Finding the biaxial strain in the (110) plane that gives BaSrZr2O6 (P4/mmm) the band gap I want

The question is at which biaxial strain in the (110) plane the band gap of BaSrZr2O6 (P4/mmm) reaches 3.161 eV, within 0.004 eV, and PBE calculations in GPAW are used to find it. Only -2.4, -1.6, -0.8 and 0 % are available as settings for the runs.

A first calculation at −0.8 % comes out at 3.191 eV.

The result lies above the target, and a second run at −1.6 % is needed to see which way the value moves. It comes out at 3.162 eV. This is close enough to the target of 3.161 eV, and the search ends after two runs.